We search 9 films with (11-20) faces for an ionisation energy of 4.88 eV. The tolerance is 0.05 eV. Candidates are calculated one at a time with PBE in GPAW 26.7.0. Before these calculations, all structures had been relaxed with r2SCAN.

For each candidate, earlier calculations provide the band gap. These values are collected below.

\begin{tabular}{lrrr}
\hline
candidate & crystal structure & film & band gap (eV) \\
\hline
MgGeN2(11-20) & R3m & 9.6 Å & 0.773 \\
AlInSbP(11-20) & R3m & 6.4 Å & 0.464 \\
Mg2PCl(11-20) & P-6m2 & 11.2 Å & 1.557 \\
KSn2AsBr2(11-20) & P-6m2 & 8.3 Å & 0.626 \\
Zn2TeSe(11-20) & R3m & 8.3 Å & 1.752 \\
ZnCdTe2(11-20) & P3m1 & 4.4 Å & 2.676 \\
NaYS2(11-20) & R-3m & 5.9 Å & 1.666 \\
Na2PdC2(11-20) & P-3m1 & 8.9 Å & 0.705 \\
Si3Ge(11-20) & R3m & 15.5 Å, H-capped & 0.827 \\
\hline
\end{tabular}

For films with (11-20) faces, band gap and ionisation energy tend to rise together. A larger band gap mostly means a higher ionisation energy. This trend steers the search.

1. The search begins with ZnCdTe2(11-20), which gives 5.54 eV.
2. We are above the target. We pick a crystal with a smaller band gap. That is Zn2TeSe(11-20), with 1.752 eV, and it gives 5.41 eV.
3. Above the target, so we move to a smaller band gap. Si3Ge(11-20) (0.827 eV) yields 4.51 eV.
4. The result is too low. Mg2PCl(11-20) has a larger band gap, namely 1.557 eV. It comes out at 4.90 eV.

This crystal is the one sought. The search took four runs.